The biaxial strain in the (001) plane giving a band gap of 3.39 eV ± 0.01 eV for Ge2OF2 (C2/m) is sought. Runs are made with r2SCAN+rVV10 in VASP. Only the settings -1.5, -1, -0.5 and 0 % are available for calculation.

Run 1, at 0 %: 3.42 eV.

With the first value too high and the first setting already at the edge of the range, all remaining candidates lie on one side. The run at -0.5 % followed, giving 3.39 eV. This meets the target of 3.39 eV within the tolerance. No further runs were made.